I went looking among 13 single layers for one with an ionisation energy of 4.9 eV (tolerance 0.1 eV), running VASP 6.6.1 with PBEsol on one candidate after another. From earlier calculations, the band gap of each candidate is already known:

```
candidate,band gap (eV)
Pb4Te3Se,0.93
CdBi2S4,1.06
Sn3SO6,2.17
Pb2SO,1.26
In2Sb2Te3S3,0.22
SnSO4,4.40
CdMoSeO6,3.34
ZrO2,4.49
TlI,2.51
W3Te2Se4,1.43
TiSnO3,2.19
CaZnBr4,3.39
ZnBi2S4,1.15
```

From what we already know about single layers, a higher ionisation energy usually comes with a larger band gap. That guided the next pick.

I started with SnSO4, whose ionisation energy came out at 8.1 eV. Too high. Next I took W3Te2Se4, whose band gap is smaller (1.43 eV), and got 4.9 eV. So this one fits, and I did not need to look further.